Using mBEEF in VASP 6.6.1, we calculate the effective hole mass of 8 crystals of three elements one at a time until we find one at 1.26 mₑ, within 0.03 mₑ. Before these calculations, the structures had already been relaxed with HSE06. Earlier calculations already give the band gap for every candidate. These values are collected here.

```
candidate  structure  band gap (eV)
Mg2PN3        Cmc2_1           4.57
NbBiO4        I4_1/a           3.22
AgSbS           Pnma           0.47
ScCuS2          R-3m           1.76
YCuS2           R-3m           2.45
GaCuS2          R-3m           1.11
LuNbO4        I4_1/a           4.26
AlCuS2          R-3m           2.11
```

A useful guide comes from earlier results for crystals of three elements: where the band gap is larger, the effective hole mass is mostly larger as well. The first candidate is AgSbS, and its effective hole mass comes out as 0.25 mₑ. That is too low, so the next candidate should have a larger band gap. We chose NbBiO4, whose band gap is 3.22 eV, and it gives 1.27 mₑ. The result lies close enough to 1.26 mₑ, which makes this crystal the one we wanted. The search ended after two runs.